At what biaxial strain in the (0001) plane does the volume per atom of ZnTe (wurtzite) come to 28.766 Å³, within a tolerance of 0.090 Å³? Calculations with PBE+D3(BJ) in Quantum ESPRESSO are used to find out. For this question the available runs cover -1.5, 0, +1.5 and +3 % only.

At 0 %, the starting point, the calculation yields 28.173 Å³.

The value so far is too low, and since stretching a crystal usually gives it more volume, the next setting to try is +1.5 %, which gives 28.786 Å³.

At +1.5 % the calculation gives 28.786 Å³, which is close enough to 28.766 Å³. In all, two runs were needed.

An interpolation between the runs places the exact value of 28.766 Å³ at roughly +1.45 %.